**Dependence of the minimum direct gap of AlB2PN2 (Cm) on strain along [001] under uniaxial stress**

Calculations with LDA in SIESTA serve to find the strain along [001] under uniaxial stress that brings the minimum direct gap of AlB2PN2 (Cm) to 1.556 eV, to within 0.005 eV. Calculations are available only at -1.5, -1, -0.5 and 0 %, so the answer must be chosen from these settings.

A first calculation at -0.5 % yields 1.585 eV. The value is above the target. As a single point gives no direction, the next run is at 0 %, which yields 1.622 eV. The last two points, joined by a straight line, meet the target at roughly -0.89 %. The closest available setting is -1 %, with a result of 1.553 eV. The target of 1.556 eV is thereby reached within the tolerance, after three runs in total.